## Searching crystals that contain tantalum for a target effective electron mass

Which of 11 crystals that contain tantalum has an effective electron mass of 0.660 mₑ, within 0.060 mₑ? We calculate the effective electron mass for one candidate at a time with PBEsol in CP2K 2026.2. The crystal structures were relaxed with PBE before these calculations.

Earlier calculations give the band gap for every candidate. These values are collected in the following table.

| candidate | band gap (eV) |
|---|---|
| Y2TaNbO8 (P-4m2) | 1.759 |
| Sr2TaAlO6 (P4/mmm) | 1.081 |
| LaYTa2O8 (P2) | 3.911 |
| Na3TaH6O7 (R3) | 4.115 |
| Sc3TaO7 (C222_1) | 3.415 |
| TaAg2SbO6 (R-3) | 1.369 |
| Ba2TaAlO6 (P4/mmm) | 0.898 |
| Ta2ZnO6 (P4_2/mnm) | 2.718 |
| LuYTa2O8 (P2) | 4.062 |
| YTaNbAlO8 (P2) | 3.394 |
| Ba2TaBiO6 (Fm-3m) | 2.606 |

For crystals that contain tantalum, earlier results link a larger band gap to a larger effective electron mass in most cases. The choice of candidates follows this rule.

The first candidate is TaAg2SbO6. Its effective electron mass comes out as 0.288 mₑ.

Since the value is below the target, the next choice is Y2TaNbO8, whose band gap is larger at 1.759 eV. The result is 0.460 mₑ.

We need a higher value and therefore a larger band gap. The next candidate, Ba2TaBiO6 (2.606 eV), yields 0.666 mₑ.

The search ends with this crystal, which meets the target after three runs.